Goal: find the share of Hf replaced by Ti at which the density of Hf8C5 (R-3m) reaches 6.685 g/cm³, within 0.400 g/cm³. Calculated with r2SCAN in VASP 6.6.1. Settings are limited to 0, 12.5, 50, 75 and 100 %. Other values cannot be run.

First run at 12.5 %: 11.695 g/cm³. Over the target. A second setting is needed, 0 %. Result is 12.532 g/cm³.

Wrong way. Tried the other side, at 75 %: 6.933 g/cm³. This is within the tolerance of the target. The search ends.